## Searching among crystals that contain oxygen for a given minimum direct gap

We are given 10 crystals that contain oxygen and wish to find one whose minimum direct gap lies within 0.10 eV of 2.68 eV. The minimum direct gap is computed for a single candidate at a time, with TPSS in Quantum ESPRESSO. All geometries were taken from earlier relaxations with HSE06.

For every candidate the mean atomic mass is known beforehand, as listed here.

```
candidate         structure  mean atomic mass (u)
Ba2HfTiO6              P4mm                  59.7
SiO2               P4_12_12                  20.0
LaAlO3                 R-3c                  42.8
KNbO3                  P4mm                  36.0
CaSiO3     cubic perovskite                  23.2
Nb2MoO8                Cmm2                  37.3
La2O3                 P-3m1                  65.2
ScAlO3                 R-3c                  24.0
Ba2ZrTiO6              P4mm                  51.0
Al2O3                  R-3c                  20.4
```

Previous results for crystals that contain oxygen suggest that a higher mean atomic mass generally accompanies a smaller minimum direct gap. The choice of candidate is guided by this.

1. The search opens with CaSiO3, which gives 5.56 eV.
2. The result is above the target. The next candidate should have a higher mean atomic mass, and Ba2ZrTiO6, at 51.0 u, gives 2.69 eV.

So this is the crystal we were seeking, and no further candidates need be examined.